This section describes a search among 11 crystals that contain lanthanum for a formation energy of −3.38 eV/atom, within a tolerance of 0.10 eV/atom. Each candidate was calculated in turn with PBE as implemented in SIESTA. The following table lists the volume per atom of each candidate, taken from earlier calculations.

\begin{tabular}{lrr}
\hline
candidate & structure & volume per atom (Å³) \\
\hline
La3In & Cu3Au type & 33.234 \\
LaFePtSi2 & I-4m2 & 17.350 \\
KLaTi2O6 & Pmm2 & 12.284 \\
KLaHf2O6 & Pmm2 & 14.144 \\
La2YScO6 & P3m1 & 14.610 \\
LaRhSb & P-62m & 23.707 \\
SrLa & WC type & 43.501 \\
LaCuSbO & P4/nmm & 20.877 \\
LaSi2 & I4\_1/amd & 21.934 \\
LaTa2AlS8 & C2 & 23.379 \\
La2CdS4 & I-42d & 23.583 \\
\hline
\end{tabular}

For crystals that contain lanthanum, earlier results indicate that the formation energy is mostly higher where the volume per atom is larger. The choice of candidates follows this trend.

1. Starting with La3In, we obtain a formation energy of −0.29 eV/atom.
2. This is above the target, so we turned to KLaHf2O6, whose volume per atom of 14.144 Å³ is smaller. Its result is −3.43 eV/atom.

This crystal is the one we were looking for, and the search ends here.